The task is to find the pressure at which HfPbSO2 (P4/mmm) has a lattice parameter a of 4.1036 Å, to within 0.0040 Å, using calculations with PET-OMat-S in UPET 0.3.1. The set of possible settings is fixed: runs can be made at 0, 3, 6, 9 and 12 GPa, but not at any other value.

We begin with a run at 0 GPa, which gives 4.1297 Å.

Since the value is too high and pressure usually shortens the lattice parameters, there is no need to test settings on the other side. The next run, at 6 GPa, produces 4.0828 Å.

If we draw a straight line through the two most recent results, it meets the target near 3.3 GPa. We therefore run at 3 GPa, the closest setting we can use, and get 4.1055 Å.

Since the value now falls within the tolerance, no further runs are needed, and the search finishes after three runs.

For reference, all of these runs are collected in the following table in the order they were made.

| pressure (GPa) | a (Å) |
|---|---|
| 0 | 4.1297 |
| 6 | 4.0828 |
| 3 | 4.1055 |